We have 16 crystals of space group P3m1 that contain sulfur and want one whose transverse speed of sound is 2.457 km/s, give or take 0.070 km/s. The transverse speed of sound is calculated with PET-OMAD-S in UPET, one candidate at a time. The table gives the known mean atomic mass of each candidate.

```
candidate     mean atomic mass (u)
MgCdHgS3                        72
MgCdSeS                         62
In2CS                           68
Cd2Hg2SeS3                     100
ZnHgS2                          83
AgGaS2                          60
Zn3Hg3TeS5                      90
Zn3CdS4                         55
Zn5CdTe3S3                      77
Ga2CS                           46
ZnCd3Hg2Se5S                   103
Cd2HgSeS2                       95
Be3Cd3Se5S                      66
Zn2CdHgSe2S2                    83
Al2CS                           25
Mg3CdTeS3                       51
```

In earlier results for crystals of space group P3m1 that contain sulfur, those with a higher mean atomic mass have tended to show a lower transverse speed of sound, and we use that to choose the next candidate.

1. We began with Al2CS, whose transverse speed of sound comes out at 4.773 km/s.
2. The result is above the target, so the next pick has a higher mean atomic mass. That is ZnHgS2, with 83 u, and it gives 1.887 km/s.
3. From the last two points, a straight line suggests a mean atomic mass of about 72 u. We picked MgCdHgS3, the closest remaining candidate at 72 u, and got 1.754 km/s.
4. Contrary to the rule of thumb, MgCdHgS3 took us further from the target. Clearly the mean atomic mass doesn't decide everything, and the search goes on. To bring the value up to the target, we chose a crystal with a lower mean atomic mass, namely Zn3CdS4 at 55 u. The result is 2.490 km/s.

This is the one we were looking for, found after four runs.